Searching films with (11-20) faces for a target ionisation energy

Among 15 films with (11-20) faces, which one comes to an ionisation energy of 5.94 eV, within 0.20 eV? To find out, PBE+D3 calculations are run in CP2K, one crystal at a time. Before these calculations, the structures had been relaxed with PBEsol.

Earlier calculations give the following values of band gap for the candidates.

| candidate | crystal structure | film | band gap (eV) |
|---|---|---|---|
| GaIn4As3P2(11-20) | R3m | 4.2 Å | 1.65 |
| CaLiAlF6(11-20) | P312 | 7.5 Å | 6.26 |
| LaAlO3(11-20) | R-3c | 8.0 Å | 3.79 |
| Al5As4P(11-20) | R3m | 8.0 Å | 1.18 |
| Al2InP3(11-20) | P3m1 | 5.9 Å | 0.56 |
| Al2GaN3(11-20) | P3m1 | 4.7 Å | 1.51 |
| Al2AsP(11-20) | R3m | 3.9 Å | 2.11 |
| AlGaAsN(11-20) | R3m | 5.4 Å | 0.34 |
| Zn3Cd2Te2S3(11-20) | R3m | 6.1 Å | 1.91 |
| CsBrF6(11-20) | R-3 | 8.0 Å | 3.97 |
| Mg2ZnO3(11-20) | P-3m1 | 9.0 Å | 1.35 |
| SiGe2Sn(11-20) | R3m | 8.2 Å, H-capped | 1.06 |
| AlGaBi2(11-20) | P3m1 | 8.9 Å | 0.64 |
| MgZn3O4(11-20) | P3m1 | 4.9 Å | 1.90 |
| Ga3Sb2As(11-20) | P3m1 | 4.2 Å | 1.12 |

To choose among the candidates, we use what earlier results show for films with (11-20) faces: a larger band gap mostly comes with a higher ionisation energy.

The first candidate is Mg2ZnO3(11-20), with an ionisation energy of 4.69 eV.

Below the target. Next is LaAlO3(11-20), with a band gap of 3.79 eV, which is larger. The calculation gives 6.21 eV.

Above the target. Next is Al2AsP(11-20), with a band gap of 2.11 eV, which is smaller. The calculation gives 5.82 eV.

So this crystal meets the target 5.94 eV, and no further candidates need to be checked.